Finding the share of B replaced by Al that gives BP (zinc blende) its wanted density

At which share of B replaced by Al does the density of BP (zinc blende) reach 2.81 g/cm³, within 0.04 g/cm³? Calculations with AM05 in SIESTA 5.4.2 answer this. Only the settings 0, 25, 50, 75 and 100 % are available for a run, and the search stays within them.

Starting at 100 %, we find 2.32 g/cm³. The search starts at the end of the available range, but the value there is too low. As a result, every remaining candidate lies on one side, and 50 % comes next. It yields 2.60 g/cm³. The value moves toward the target without reaching it. A run further on, at 25 %, returns 2.73 g/cm³. Drawing a straight line through the last two results, we expect the target at about 10 %. The closest setting we can use is 0 %, which yields 2.95 g/cm³. The target of 2.81 g/cm³ lies between the results for 0 % and 25 %, two neighbouring settings, but neither result falls within the tolerance. The closest is 25 %, with 2.73 g/cm³. A straight line between the two results reaches the target at about 16 %.